Finding the biaxial strain in the (0001) plane that gives VCr3Si4 (R3) a chosen volume per atom

We look for the biaxial strain in the (0001) plane that brings the volume per atom of VCr3Si4 (R3) to 12.671 Å³ within 0.020 Å³, calculating with PET-OMat-S in UPET. Calculations are available only at the following settings: 0, +0.8, +1.6 and +2.4 %.

At 0 %, the starting point, the calculation gives 12.403 Å³. So far the result is too low. It is known that stretching a crystal usually gives it more volume. The search therefore continues with +0.8 %, and the calculation returns 12.535 Å³. From the last two results a linear estimate of +1.62 % follows. The nearest available setting to this is +1.6 %, which gives 12.666 Å³. The deviation from the target is now within the tolerance. The search therefore ends after three runs.